Screening crystals that contain copper by formation energy

Which of 12 crystals that contain copper has a formation energy of -1.959 eV/atom, within 0.090 eV/atom? To answer this, PBEsol calculations in Quantum ESPRESSO were run for one candidate at a time.

The mean nearest-neighbour distance of each candidate was known from earlier calculations and is listed below.

```
candidate           mean nearest-neighbour distance (Å)
Ca2CuO3 (Immm)                                     2.03
Sc4Cu3Au (Im-3m)                                   2.81
GaCuO2 (Cmmm)                                      1.91
AlCuAgPt (Pmmm)                                    2.64
Cu2As (P4/nmm)                                     2.45
NaCu3S2 (C2/m)                                     2.34
Sc4Cu3AgO8 (R-3m)                                  1.92
Al3GaCu4O8 (P-3m1)                                 1.87
Mn6AlCuC2 (P4/mmm)                                 2.04
Cu3Au (P6_3/mmc)                                   2.56
Ni3Cu3Sn2 (R3m)                                    2.54
CuPtIrRu (P4mm)                                    2.63
```

The choice of candidates followed a trend seen in earlier results for crystals that contain copper: where the mean nearest-neighbour distance was larger, the formation energy was mostly higher as well.

For Sc4Cu3Au, the first candidate, the result was -0.410 eV/atom. The result lay above the target. The next candidate, NaCu3S2, had a smaller mean nearest-neighbour distance (2.34 Å) and gave -0.437 eV/atom. Too high. A smaller mean nearest-neighbour distance was sought, and Al3GaCu4O8, at 1.87 Å, gave -1.929 eV/atom. With this result inside the tolerance, the crystal was identified and no further candidates were examined. The search used three runs.